Pressure as a control parameter for the lattice parameter c of LiCoSeO (R3m)

Calculations with PBE+U in SIESTA are used to find the pressure at which the lattice parameter c of LiCoSeO (R3m) is 16.8347 Å, within 0.0400 Å. Within the present scheme, calculations are possible exclusively at 0, 1.5, 3, 4.5 and 6 GPa.

At 0 GPa, the first calculation yields 17.4695 Å.

The current value is too high. It is known that pressure usually shortens the lattice parameters. The search therefore moves to 3 GPa, which yields 17.0093 Å.

A linear estimate from the last two runs gives about 4.1 GPa. Since 4.5 GPa is the nearest available setting, it is used next, yielding 16.8565 Å.

This value meets the target of 16.8347 Å within the tolerance, and no further run is needed.